### Search over biaxial strain in the (001) plane for a set volume per atom in YHfC4 (Pmmm)

Aim: find the biaxial strain in the (001) plane at which YHfC4 (Pmmm) has a volume per atom of 10.392 Å³, within 0.020 Å³. The runs use PET-OMat-S in UPET. Runs can only be done at -1, -0.5, 0, +0.5 and +1 %. Nothing in between is available.

A first calculation at 0 % comes out at 10.469 Å³. Because stretching a crystal usually gives it more volume, and the current value is too high, -0.5 % is the setting to try next. It gives 10.383 Å³. This meets the target of 10.392 Å³ to within the tolerance, and the search ends. Between the runs, an interpolation puts the exact value of 10.392 Å³ at about -0.448 %.